# Searching among films that contain aluminium for a chosen surface energy

This study searches among 12 films that contain aluminium for one with a surface energy of 0.46 J/m², to within 0.07 J/m², calculating candidates one by one with PET-OMat-S+D3(BJ) in UPET.

The table below gives the mean nearest-neighbour distance of each candidate, taken from earlier calculations.

```
candidate          crystal structure   film  mean nearest-neighbour distance (Å)
AlGa2Sb2As(010)                 Imm2  8.6 Å                                2.562
Al5As2P3(11-20)                  R3m  3.9 Å                                2.338
Al2Ga3P5(100)                  I-4m2  5.8 Å                                2.342
Sc3AlN4(11-20)                  R-3m  6.3 Å                                2.009
Sc2Al3InN6(10-10)               P31m  4.9 Å                                1.905
AlB3As2P2(010)                    Cm  8.5 Å                                2.029
Al3InSb2P2(010)                   Cm  6.3 Å                                2.448
SrAlGaSe4(101)                P4/nbm  4.8 Å                                2.497
GaAlN2(010)                       Cm  6.3 Å                                1.849
AlBPN(11-20)                    P3m1  9.5 Å                                1.718
Al4GaAs5(100)                   Imm2  4.0 Å                                2.415
AlGa2As2N(100)                 I-4m2  7.6 Å                                2.193
```

The search is guided by a trend seen in earlier results for films that contain aluminium, where a larger mean nearest-neighbour distance mostly comes with a lower surface energy.

For Al5As2P3(11-20), the first candidate, the result is 0.88 J/m².

To bring the value down toward the target, we move to a larger mean nearest-neighbour distance with SrAlGaSe4(101), whose mean nearest-neighbour distance is 2.497 Å. Its result is 0.42 J/m².

Its result matches the target of 0.46 J/m² within the tolerance, so the search stops after two runs with this crystal.